At which biaxial strain in the (0001) plane does the minimum optical phonon frequency of As (R-3m) reach 202.47 cm⁻¹, within 3.00 cm⁻¹? I ran r2SCAN+D3(BJ) calculations in VASP to find out. The settings we could run are -2.4, -1.2, 0, +1.2 and +2.4 %. Nothing in between was computed.

Starting at 0 % gives 186.72 cm⁻¹. Below target. To see which way to go, the next run is at +1.2 %, with 174.43 cm⁻¹. Drawing a straight line through the last two results puts the target near -1.5 %. I ran the nearest setting, -1.2 %, and got 200.98 cm⁻¹. That meets the target of 202.47 cm⁻¹: -1.2 % gives 200.98 cm⁻¹, after three runs in total.